Goal: find the strain along [100] under uniaxial stress at which Cu2SiS3 (Cmc2_1) has a uniaxial stress of −0.68 GPa (±0.20 GPa). All runs used SevenNet-l3i5 in SevenNet. Runs are only available at -2, -1, +1 and +2 %.

Starting at +2 %: 1.61 GPa. Since more stretching needs more tensile stress and the value so far is too high, +1 % is the next setting to try. It gives 0.80 GPa. Drawing a straight line through the last two results gives about −0.8 %. At −1 %, the closest setting, the result is −0.80 GPa. Close enough to −0.68 GPa, so that ends the search after three runs.